## Which of the point defects in crystals that contain oxygen has the wanted change in volume per atom

Using HISS in the unnamed plane-wave code, we calculate the change in volume per atom of 16 point defects in crystals that contain oxygen one by one until we find a change in volume per atom of 12.408 % within 0.500 %.

Earlier calculations give the distance to the site's neighbours of each candidate, as listed in the table below.

```
candidate  crystal structure                      defect  mean distance to neighbours (Å)
Ta2VO6              P4_2/mnm   S-doped, cell of 36 atoms                            2.313
HfSiO4              I4_1/amd                     12.5% V                            2.093
YAlO3                   Pnma                     4.17% P                            2.205
Y2Si2O7               P2_1/m  Sb-doped, cell of 44 atoms                            1.932
Sr2Cu3O5                Cmmm   S-doped, cell of 40 atoms                            2.106
SrSnO3                  Imma                     16.7% S                            2.461
In2Si2O7                C2/m  Ga-doped, cell of 44 atoms                            2.011
Sr2RuO4               I4/mmm                    12.5% Cl                            2.319
TiZnO3                   R-3  Hg-doped, cell of 40 atoms                            2.308
Ti2O3                   R-3c                     16.7% F                            2.267
Ti2O               CdI2 type                       25% N                            2.090
Sr3V2O8                 R-3m   S-doped, cell of 52 atoms                            2.136
Nb4O5               P4_2/nmc   W-doped, cell of 36 atoms                            2.111
AlAgO2                Pna2_1  Zn-doped, cell of 32 atoms                            1.946
YCuO2                   R-3m  La-doped, cell of 28 atoms                            2.411
In2CdO4               spinel                    12.5% Ga                            2.023
```

In earlier work on point defects in crystals that contain oxygen, crystals with a larger distance to the site's neighbours mostly had a larger change in volume per atom. We rely on this trend, within point defects in crystals that contain oxygen, to pick the next candidate.

1. We start with Hg-doped TiZnO3 and obtain 2.288 %.
2. With the value too low, the next choice is La-doped YCuO2, which has a larger distance to the site's neighbours of 2.411 Å and gives 2.483 %.
3. The result is below target, so SrSnO3 with 16.7% S, with a larger distance to the site's neighbours of 2.461 Å, is next. It gives 12.099 %.

The search ends here, since this is the crystal we wanted.